Which pressure brings the mean nearest-neighbour distance of ZrSnSe4 (Cmmm) to 2.632 Å, give or take 0.002 Å? Runs with PBEsol in VASP settle it. The available runs cover 0, 1.5, 3, 4.5 and 6 GPa and nothing in between.

At 3 GPa, the first calculation yields 2.618 Å. It is known that pressure usually brings the atoms closer together. With the current value too low, the search moves to 0 GPa and obtains 2.644 Å. A linear estimate based on the last two runs lands at about 1.4 GPa, so the next run uses 1.5 GPa, the nearest available setting. It gives 2.631 Å. With the target reached within the tolerance, no further runs are needed. In total the search took three runs.